**Finding the biaxial strain in the (0001) plane at which Sc3Ga2InN6 (P3m1) reaches a set mean nearest-neighbour distance**

The aim is the biaxial strain in the (0001) plane at which the mean nearest-neighbour distance of Sc3Ga2InN6 (P3m1) comes to 2.15 Å, within 0.01 Å. The runs use r2SCAN+rVV10+SOC in the unnamed plane-wave code. Only the settings -3.6, -2.4, -1.2 and 0 % can be computed.

Starting at 0 %, the value is 2.20 Å. The current value is too high, and stretching a crystal usually moves its atoms apart. This points to −1.2 % as the next setting. It gives 2.18 Å.

The last step went the right way but not far enough. The next run, further on at −2.4 %, gives 2.17 Å. The step helped but did not reach the target. A run further on, at −3.6 %, yields 2.15 Å. The result lies close enough to 2.15 Å, within the tolerance, and the search is complete.